### Tuning the density of ZnGeSeC (I2_12_12_1) through the biaxial strain in the (100) plane

To find the biaxial strain in the (100) plane at which ZnGeSeC (I2_12_12_1) attains a density of 5.34 g/cm³, within 0.01 g/cm³, we performed a series of SevenNet-l3i5 calculations with SevenNet 0.13.0. Since runs are possible only at 0, +1.5, +3 and +4.5 %, the answer is restricted to these values.

Starting at +4.5 %, we obtain 5.24 g/cm³. It is known that stretching a crystal usually lowers its density. As the current result was too low, this pointed to +3 % as the next setting, and the run there gave 5.28 g/cm³.

Because the value moved towards the target but fell short, we went on to +1.5 %, where the calculation yields 5.34 g/cm³. This value lies within the tolerance, so the search was complete after three runs.